Among 12 crystals of space group Amm2, the question is which has a mean nearest-neighbour distance of 2.178 Å, within 0.040 Å. To answer it, candidates are calculated in turn with CHGNet 0.3.0 in the chgnet package. Each candidate's mean atomic mass is known from the start and appears in the following table.

| candidate | mean atomic mass (u) |
|---|---|
| TaVSb2O10 | 45.4 |
| Zr2HfTiO8 | 44.7 |
| Sr2ZrPbO6 | 57.0 |
| SrTiO3 | 36.7 |
| MgV2ZnO6 | 28.8 |
| Fe2OF3 | 30.8 |
| Mg6CuSn | 41.0 |
| TiPbSO2 | 63.8 |
| Zr2HfGeO8 | 46.8 |
| BaTiO3 | 46.6 |
| HfTaSi | 129.2 |
| CaTiO3 | 27.2 |

Within crystals of space group Amm2, the mean nearest-neighbour distance has mostly been larger where the mean atomic mass is higher, according to earlier results. This rule, limited to crystals of space group Amm2, steers the choice of candidates.

First calculated is Zr2HfGeO8, and the result is 1.968 Å. The value is too low. A higher mean atomic mass should help, so TiPbSO2 (63.8 u) is next. Its result is 2.151 Å. This is close enough to 2.178 Å, so this crystal is the answer to the search.